In this exercise, the thickness of a film with (100) faces is varied until the density of states near the Fermi level of Hf4ZnAu (C2/m) lies within 0.05 states/eV per atom of 0.98 states/eV per atom. The density of states near the Fermi level is calculated with PBEsol in Quantum ESPRESSO. Keep in mind that calculations are possible at 5.7, 11.4, 17 and 22.7 Å only.

At 5.7 Å, the first run gives 2.09 states/eV per atom. Since the starting setting was an extreme one and its result came out too high, the search can only move in one direction. Trying 17 Å gives 1.14 states/eV per atom.

Right direction, but not far enough yet. A run at 22.7 Å gives 1.01 states/eV per atom. This result lies within the tolerance, and the search ends here.

In the table that follows, the runs described above are given in the same order as they were run.

| thickness (Å) | DOS within 0.2 eV of the Fermi level (states/eV per atom) |
|---|---|
| 5.7 | 2.09 |
| 17 | 1.14 |
| 22.7 | 1.01 |